We sought the biaxial strain in the (10-10) plane at which the volume per atom of LaSc2GaO6 (R3) reaches 11.831 Å³ to within 0.030 Å³, using PBE calculations in the unnamed plane-wave code. Runs are available at -3.6, -2.4, -1.2 and 0 % and at no other settings.

The first run was performed at −2.4 % and gave 11.992 Å³. It is known that stretching a crystal usually gives it more volume. With the current value too high, the search moved to −3.6 %, where the result was 11.829 Å³. With this value inside the tolerance, the search was concluded.